The task is to find, among 14 crystals of 5 elements, one whose bulk modulus is 74.7 GPa to within 6.0 GPa. Each candidate is calculated in turn with r2SCAN+D3(BJ) in the unnamed code.

The table below lists the formation energy of each candidate, taken from earlier calculations.

| candidate | structure | formation energy (eV/atom) |
|---|---|---|
| PH2SeC8F3 | P-1 | -0.30 |
| CuH12C4N20Cl2 | P4nc | -0.06 |
| Zn2Hg2TeSe2S | R3m | -0.44 |
| PH2C8OF3 | P-1 | -0.43 |
| PH2C8SF3 | P-1 | -0.35 |
| ZnGaIn3CdO8 | R3m | -1.78 |
| PTeH2C8F3 | P-1 | -0.27 |
| Hg3BiSbS2Cl8 | Cm | -0.90 |
| HgH4C3I2N | P-1 | -0.23 |
| ZrHfTiGeO8 | P2 | -3.11 |
| BaSrHfTiO6 | Pmm2 | -3.57 |
| TiSn2TeSeS4 | Cm | -0.73 |
| Zn3Hg3TeSe3S2 | P31m | -0.50 |
| CuH12C4Br2N20 | P4nc | -0.04 |

We can use what is known about crystals of 5 elements. In earlier results, those with a higher formation energy mostly had a lower bulk modulus, and we choose the next candidate accordingly.

The search starts at PTeH2C8F3, and the bulk modulus we obtain is 10.6 GPa. To bring the result up, we pick a crystal with a lower formation energy, namely ZnGaIn3CdO8 at -1.78 eV/atom. The calculation gives 159.6 GPa. Drawing a straight line through the two latest results, we expect the target at a formation energy of about -0.92 eV/atom. We take Hg3BiSbS2Cl8, at -0.90 eV/atom, and obtain 28.5 GPa. After three runs, the search ends without a match. The results so far, together with the rule that guided the search, place the wanted crystal at a formation energy between -1.78 eV/atom and -0.90 eV/atom, but none of the untried candidates falls in that range. The closest result was that of Hg3BiSbS2Cl8, at 28.5 GPa.